Looking through crystals of space group C2/m for a given shear modulus

I want to find which of 10 crystals of space group C2/m has a shear modulus of 61.6 GPa, within 5.0 GPa. I calculate the shear modulus one candidate at a time with PET-OMAD-S in UPET.

From earlier calculations I already have the formation energy for every candidate, listed below.

```
candidate    formation energy (eV/atom)
Mg2HgC3N6                         -0.32
GeSn2Te2Se2                       -0.22
K4AlAgSn2                         -0.15
Ta2NbW2C5                         -0.33
TaV4                               0.04
Hf2W5N7                           -0.57
Ta2NbC3                           -0.67
Sc5Al2N7                          -1.82
Cu2AgSn2                           0.05
Hf6C5                             -0.97
```

Among crystals of space group C2/m, a higher formation energy has mostly gone with a lower shear modulus in earlier results, so I let that guide which candidate to try.

Starting with K4AlAgSn2, I obtain a shear modulus of 8.3 GPa.

Too low, so I move to a lower formation energy and pick Ta2NbC3 (-0.67 eV/atom). The result is 149.7 GPa.

The last two results define a straight line that reaches the target at a formation energy of about -0.35 eV/atom. Of the candidates not yet calculated, Ta2NbW2C5 (-0.33 eV/atom) is closest, and its result is 132.5 GPa.

To bring the value down I go to a higher formation energy: GeSn2Te2Se2 at -0.22 eV/atom gives 16.3 GPa.

The value falls short, so the next candidate is Mg2HgC3N6, with the lower formation energy of -0.32 eV/atom. I get 30.5 GPa.

I am closing this search without a match. From the results so far and the rule that guided the search, the crystal I am looking for should have a formation energy between -0.33 eV/atom and -0.32 eV/atom, but none of the untried candidates falls in that range. The closest result was that of Mg2HgC3N6, at 30.5 GPa.